The aim is to set the share of Ge replaced by Si so that ZnGeCl6 (single layer) reaches an electron affinity of 3.358 eV, to within 0.080 eV. Calculations with HSE06@PBE in GPAW 26.7.0 are used for this. Structural relaxation was done first, with PBE, not with the method used for the values here. Bear in mind that the runs are limited to 0, 33.3, 66.7 and 100 %.

At 33.3 %, the starting point, the value is 4.906 eV. The value is above the target. To find out which way to move, we add a run at 66.7 %. This gives 4.901 eV. The value moved towards the target but did not reach it. So we carry on to 100 %. It gives 3.336 eV. The result falls within the tolerance. No further runs are needed. For a more precise answer, interpolate between the runs. Exactly 3.358 eV corresponds to about 99.5 %.